Screening crystals that contain silicon for a target minimum direct gap

Among 13 crystals that contain silicon, one with a minimum direct gap of 2.019 eV (within 0.200 eV) is sought. Candidates are calculated one after the other with HSE06@PBE in GPAW. The structures used were not relaxed with the present method but had been relaxed earlier with r2SCAN. The following table lists the mean atomic mass of the candidates, which is known beforehand.

| candidate | mean atomic mass (u) |
|---|---|
| HfWSi2O8 (Imm2) | 46 |
| Si4GePbN8 (Pm) | 36 |
| HfSi2PbO8 (P3) | 47 |
| SiO2 (Fd-3m) | 20 |
| Si2GeC5 (Cm) | 24 |
| MgSiO3 (R3c) | 20 |
| SiS2 (P6_222) | 31 |
| Hf3Si3N8 (Imm2) | 52 |
| BeSiN2 (Pna2_1) | 16 |
| SiGeSn2Se4S4 (C2) | 65 |
| HfSiC2 (P6_3mc) | 58 |
| SiGeO4 (P2/c) | 27 |
| Si2SnCO8 (Imm2) | 26 |

Earlier results for crystals that contain silicon indicate that those with a higher mean atomic mass mostly have a smaller minimum direct gap, and the choice was guided by this. For SiO2, taken as the first candidate, 7.218 eV is obtained. This is too high, so a crystal with a higher mean atomic mass is taken next: HfSiC2, with a mean atomic mass of 58 u. It gives 1.927 eV. This is therefore the crystal that was being looked for, with the target of 2.019 eV met within tolerance.